Identifying a crystal with the required band gap among crystals that contain nitrogen

The aim is to identify which of 14 crystals that contain nitrogen has a band gap of 1.45 eV, within 0.20 eV. The band gap is calculated for one candidate at a time, using SCAN in GPAW. For all candidates, the mean atomic mass is available in advance. The values are as follows.

```
candidate         mean atomic mass (u)
NaNbN2 (R-3m)                     36.0
BaTaNO2 (P4/mmm)                  72.9
HfN (rock salt)                   96.2
GaN (wurtzite)                    41.9
BN (wurtzite)                     12.4
KTiCuN2 (P-4m2)                   35.7
InBN2 (P3m1)                      38.4
AlGaIn2N4 (P3m1)                  47.8
NaTiCuN2 (P-4m2)                  32.5
RbN3 (P4/mmm)                     31.9
RbTiCuN2 (P-4m2)                  45.0
NaSbN2 (R-3m)                     43.2
NbN (NiAs type)                   53.5
ScN (rock salt)                   29.5
```

Among crystals that contain nitrogen, a higher mean atomic mass has mostly been found together with a smaller band gap in earlier results, and the search is directed accordingly.

The first candidate is KTiCuN2, whose band gap comes out as 1.21 eV. Since the result falls short of the target, the next candidate should have a lower mean atomic mass. NaTiCuN2, at 32.5 u, is selected and yields 1.31 eV. With this result the search is complete after two runs. The crystal matches 1.45 eV within the tolerance.